Which of 11 crystals of space group I4/mmm that contain germanium has a density of 9.185 g/cm³, within 0.100 g/cm³? We calculate the density one candidate at a time with SevenNet-0 in SevenNet. Each candidate's mean atomic mass is available beforehand:

| candidate | mean atomic mass (u) |
|---|---|
| Zn2Ge2Pb | 96.64 |
| EuRu2Ge2 | 99.87 |
| BaCo2Ge2 | 80.09 |
| SrPd2Ge2 | 89.14 |
| Ge2SnO3 | 51.99 |
| LaMn2Ge2 | 78.81 |
| Zr2GeO6 | 39.01 |
| CeNi2Ge2 | 80.55 |
| NbGe2 | 79.39 |
| CoNi2Ge6 | 68.01 |
| WGe2 | 109.70 |

Guided by earlier results, in which crystals of space group I4/mmm that contain germanium with a higher mean atomic mass mostly show a higher density, the search proceeds accordingly.

We start with Zr2GeO6, whose density comes out as 5.985 g/cm³. This is too low, so a crystal with a higher mean atomic mass follows: LaMn2Ge2 (78.81 u), giving 7.143 g/cm³. The value is too low. EuRu2Ge2, with a higher mean atomic mass (99.87 u), gives 8.756 g/cm³. Linear estimation suggests a mean atomic mass of about 105.47 u. Among those left, WGe2 (109.70 u) is closest, with a result of 11.744 g/cm³. The search ends without a match. The results so far and the guiding rule place the wanted mean atomic mass between 99.87 u and 109.70 u, but no untried candidate falls in this interval. The closest result is that of EuRu2Ge2, at 8.756 g/cm³.